Using Quantum ESPRESSO with rev-vdW-DF2, the band gap is calculated for one candidate at a time, to find which of 11 crystals that contain phosphorus has a value of 0.733 eV, within 0.040 eV. The crystal structures used here had been relaxed beforehand with a different method, r2SCAN.

The mean atomic mass of each candidate is already known and is listed in the table below.

| candidate | mean atomic mass (u) |
|---|---|
| Al4In2SbAs3P2 (Cm) | 62.17 |
| GaP (R-3m) | 50.35 |
| Al6SbAs3P2 (Cm) | 47.53 |
| AlIn3P4 (P-43m) | 61.92 |
| Na2PC2N (Pmm2) | 19.16 |
| Al2PN (Pmn2_1) | 24.74 |
| V2WP3 (P-62c) | 63.11 |
| Ga4As3P (Amm2) | 66.83 |
| Al5InSbAs3P2 (Cm) | 54.85 |
| GaIn5As5P (P3m1) | 87.45 |
| AlIn5SbAs3P2 (Cm) | 84.13 |

For crystals that contain phosphorus, previous calculations suggest that a higher mean atomic mass usually goes together with a smaller value of the band gap. The search made use of this trend.

The first candidate is AlIn5SbAs3P2, and its band gap comes out as 0.000 eV. The result lies below the target, so AlIn3P4 is tried next, as its mean atomic mass is lower (61.92 u). It gives 1.072 eV. A straight line through the two latest results points to a mean atomic mass near 68.94 u. The remaining candidate closest to this is Ga4As3P (66.83 u). The calculation yields 0.553 eV. A linear estimate points to a mean atomic mass of about 65.13 u. Among the remaining crystals, V2WP3 is closest (63.11 u). For it, 0.000 eV is found. Here the rule of thumb fails, because the result for V2WP3 moved away from the target. The mean atomic mass alone does not decide the outcome, so the search continues. Since the result is below the target, a crystal with a lower mean atomic mass is chosen next. This is Al4In2SbAs3P2, whose mean atomic mass is 62.17 u, and it gives 0.725 eV. This is within the tolerance of the target, so this crystal is the one that was looked for.